We want to know at which share of Ti replaced by Co the volume per atom of Ti3InN (Pm-3m) reaches 10.99 Å³, within 0.20 Å³. We answer this with PBEsol calculations in the unnamed code. Runs are available at 0, 16.7, 66.7, 83.3 and 100 % and at no other settings.

Starting at 16.7 %, we get a result of 13.72 Å³. This is too high. With a single run we cannot tell which direction to move, so a second run is made at 83.3 %. It gives 11.51 Å³. Drawing a straight line through the last two points puts the target near 99 %. We run the closest available setting, 100 %, and obtain 10.90 Å³. That is within the tolerance, and the search stops here, after three runs in total.